The aim here is to find the thickness of a film with (11-20) faces at which SiGeC (P3m1) attains a mean nearest-neighbour distance of 1.9245 Å, to within 0.0030 Å. The answer comes from calculations with PET-OMAD-S, run in UPET. Within this study, a crystal can be computed at 5, 6.7, 8.3 and 10 Å only.

At 6.7 Å, the starting point, the calculation returns 1.9026 Å. The value falls short of the target. Since one point alone gives no direction, a further run follows at 8.3 Å, yielding 1.9196 Å. Since the value is approaching the target but has not reached it, the following run is at 10 Å. It returns 1.9259 Å. The value is acceptably close to 1.9245 Å, and no further runs are required.